### Screening crystals of space group Cm by minimum optical phonon frequency

Using PBEsol in VASP 6.6.1, we go through 9 crystals of space group Cm one at a time, looking for a minimum optical phonon frequency of 36.3 cm⁻¹ within 0.6 cm⁻¹. From earlier calculations we already know the volume per atom of each candidate:

```
candidate    volume per atom (Å³)
K2IBrO6                     16.87
MgZnSe2                     24.27
MgIn2Sb                     25.44
In4SbAs2P                   29.02
Al2In3SbAs4                 27.16
AlIn2AsP2                   24.47
Rb2IBrO6                    17.77
Al3Ga2As3P2                 21.77
Cs2IBrO6                    19.60
```

Earlier results give a guide for crystals of space group Cm: when the volume per atom is larger, the minimum optical phonon frequency is mostly lower. The first candidate, Rb2IBrO6, comes out at 59.4 cm⁻¹. The value is too high. Going to a larger volume per atom, the next candidate is MgIn2Sb at 25.44 Å³, giving 47.6 cm⁻¹. Above the target, so we choose In4SbAs2P, whose volume per atom of 29.02 Å³ is larger, and obtain 35.9 cm⁻¹. That matches 36.3 cm⁻¹ within the tolerance, so this crystal is our answer.